Using PET-OMat-S in UPET 0.3.1, candidates from 12 crystals that contain boron are calculated one after another to find a Young's modulus of 55.9 GPa, within 10.0 GPa. From earlier calculations, the formation energies of the candidates are as follows.

| candidate | structure | formation energy (eV/atom) |
|---|---|---|
| Cd3Ge3B2C2 | P-6m2 | 0.8790 |
| B2PN | Pmc2_1 | -0.3950 |
| ZnGeB2C | Pmn2_1 | 0.4311 |
| Ta6Si2B | P-62m | -0.5009 |
| TbCoAgB2 | I-4m2 | -0.0626 |
| TiTa2VB4 | P2/m | -0.5312 |
| MnCrFe8Si2B4 | I4/m | -0.3520 |
| GaB4P5 | Cm | -0.2985 |
| Fe5SnB2 | I4/mcm | -0.0886 |
| Rh2B | Pnnm | -0.2721 |
| Ga5BSb5As | Pmm2 | 0.0198 |
| Nb2VB3 | I4/mmm | -0.4837 |

The choice draws on earlier results for crystals that contain boron: those with a higher formation energy mostly show a lower Young's modulus.

The search opens with TbCoAgB2, which gives 191.8 GPa. With the result too high, Ga5BSb5As is chosen for its higher formation energy of 0.0198 eV/atom. It yields 63.2 GPa. That value lies close enough to 55.9 GPa, and this crystal ends the search after two runs.